The task is to find the biaxial strain in the (110) plane at which TiC (rock salt) has a maximum zone-centre phonon frequency without LO shift of 381.0 cm⁻¹. A result within 0.5 cm⁻¹ counts. We use GFN1-xTB in tblite 0.8.0. Runs are possible at -0.8, 0, +0.8 and +1.6 %, and at no other setting.

First try: +0.8 %. This gives 379.9 cm⁻¹. Too low. We need a second point to see which way the value moves. At +1.6 % it is 378.4 cm⁻¹. Fit a straight line to the last two points. The target falls at roughly +0.21 %. So we run at 0 %, the nearest setting. We get 381.1 cm⁻¹. This is close enough to the target of 381.0 cm⁻¹. We stop here.